Among 8 crystals that contain magnesium, the search looks for a longitudinal speed of sound of 6.0 km/s, within 0.1 km/s. Each candidate is calculated in turn with MACE-MPA-0 in MACE 0.3.16. Earlier calculations give the following mean nearest-neighbour distance for the candidates.

| candidate | structure | mean nearest-neighbour distance (Å) |
|---|---|---|
| MgZnO2 | Cmmm | 1.9680 |
| MgZn6O7 | Imm2 | 1.9998 |
| MgCd5Se3S3 | Pm | 2.5743 |
| Mg2Sn | antifluorite | 2.9334 |
| BaMgGa | P4/nmm | 3.1318 |
| Mg2InCuS4 | I-42m | 2.4004 |
| Mg4CdHgAs4 | Pm | 2.7287 |
| MgCo5O6 | Cm | 1.9950 |

Earlier results for crystals that contain magnesium show that those with a larger mean nearest-neighbour distance mostly have a lower longitudinal speed of sound. This guides the choice here. The search starts with Mg4CdHgAs4, which gives 3.5 km/s. That is too low, so a crystal with a smaller mean nearest-neighbour distance is next: MgZnO2, at 1.9680 Å. It gives 6.0 km/s. This crystal is the one looked for, found after two runs.